## Picking out one of the films with (001) faces that contain chlorine by its electron affinity

Using PBE in GPAW, we calculate the electron affinity of 11 films with (001) faces that contain chlorine one at a time until one reaches 1.8 eV, within 0.1 eV. Earlier calculations give the band gap of each candidate:

\begin{tabular}{lrrr}
\hline
candidate & crystal structure & film & band gap (eV) \\
\hline
KClO4(001) & Pnma & 7.4 Å & 5.6 \\
CsRb2Cl3(001) & – & 11 Å, Rb at the surface & 4.4 \\
CsCl(001) & rock salt & 3.5 Å & 4.4 \\
Rb3B3H8Cl4(001) & – & 10 Å, Cl at the surface & 1.3 \\
NaCl(001) & rock salt & 11.2 Å & 5.0 \\
CsAg2Cl3(001) & – & 11 Å, Ag at the surface & 1.4 \\
CdSbS2Cl(001) & Pnma & 19.2 Å & 0.9 \\
AgCl(001) & rock salt & 14.0 Å & 1.0 \\
BiSeCl(001) & Pnma & 11.7 Å & 1.7 \\
LiCl(001) & rock salt & 10.3 Å & 5.8 \\
CsTl2Cl3(001) & – & 11 Å, Tl at the surface & 3.4 \\
\hline
\end{tabular}

Earlier results for films with (001) faces that contain chlorine show that those with a larger band gap mostly have a smaller electron affinity. We use this to guide the choice. We start with CsAg2Cl3(001), whose electron affinity comes out at 5.6 eV. We need a lower value, so we choose KClO4(001), with a larger band gap of 5.6 eV. Its result is 1.9 eV. This crystal meets the requirement, and we end the search.